**Finding a suitable electron affinity among films that contain aluminium**

The task was to find which of 15 films that contain aluminium had an electron affinity of 4.1 eV, within 0.1 eV. The electron affinity was calculated with PBE in GPAW for one candidate at a time.

The following table gives the band gap of the candidates, which had been calculated earlier.

<table>
<tr><th>candidate</th><th>crystal structure</th><th>film</th><th>band gap (eV)</th></tr>
<tr><td>YAl3N4(010)</td><td>Cm</td><td>6.6 Å</td><td>2.01</td></tr>
<tr><td>YAlO3(11-20)</td><td>R-3c</td><td>10.6 Å</td><td>4.01</td></tr>
<tr><td>Al2InSb2As(11-20)</td><td>P3m1</td><td>6.6 Å</td><td>0.27</td></tr>
<tr><td>Al3B2P5(100)</td><td>Imm2</td><td>7.2 Å</td><td>0.95</td></tr>
<tr><td>AlB2AsP2(11-20)</td><td>P3m1</td><td>7.0 Å</td><td>0.63</td></tr>
<tr><td>NbAlO4(010)</td><td>Cmmm</td><td>9.9 Å</td><td>1.45</td></tr>
<tr><td>AlInP2(11-20)</td><td>–</td><td>8 Å, P at the surface</td><td>1.51</td></tr>
<tr><td>AlAgO2(11-20)</td><td>R-3m</td><td>5.8 Å</td><td>1.47</td></tr>
<tr><td>Al2GaIn2As5(010)</td><td>Cm</td><td>4.2 Å</td><td>1.72</td></tr>
<tr><td>Al4As3P(010)</td><td>Cm</td><td>10.0 Å</td><td>0.86</td></tr>
<tr><td>AlGaAg2O4(11-20)</td><td>P-3m1</td><td>7.4 Å</td><td>0.99</td></tr>
<tr><td>Al5As3P2(110)</td><td>–</td><td>10 Å, P at the surface</td><td>0.83</td></tr>
<tr><td>AlIn2As2P(11-20)</td><td>P3m1</td><td>6.3 Å</td><td>0.57</td></tr>
<tr><td>Al2O3(0001)</td><td>R-3c</td><td>4.4 Å</td><td>3.33</td></tr>
<tr><td>Al3AsP2(11-20)</td><td>P3m1</td><td>5.9 Å</td><td>0.38</td></tr>
</table>

The choice was guided by earlier results for films that contain aluminium, in which a larger band gap was mostly found together with a smaller electron affinity.

For the first candidate, YAl3N4(010), the electron affinity was 2.4 eV. This was too low, so a crystal with a smaller band gap was chosen next: Al2InSb2As(11-20), whose band gap was 0.27 eV. It gave 4.7 eV. A linear estimate based on the last two results gave a band gap of about 0.72 eV. The closest remaining candidate, AlB2AsP2(11-20) at 0.63 eV, gave 4.6 eV. To bring the value down, a candidate with a larger band gap was needed. The choice was AlGaAg2O4(11-20), at 0.99 eV, and its result was 4.4 eV. The last two results, joined by a straight line, pointed to a band gap of about 1.53 eV. The next candidate was therefore AlInP2(11-20), with 1.51 eV, and it gave 4.0 eV. This identified the crystal that had been sought, so no more candidates were checked.